The task: find the biaxial strain in the (001) plane at which Hf2Ti2NbC5 (Imm2) has a mean nearest-neighbour distance of 2.234 Å, to within 0.002 Å. Each run is an r2SCAN calculation in VASP. The choice is limited to -1, 0, +1 and +2 %, the only settings at which runs can be made.

We start at +1 % and get 2.226 Å. The value is too low. Since stretching a crystal usually moves its atoms apart, the next setting to try is +2 %, which gives 2.235 Å. That is close enough to 2.234 Å, so we stop.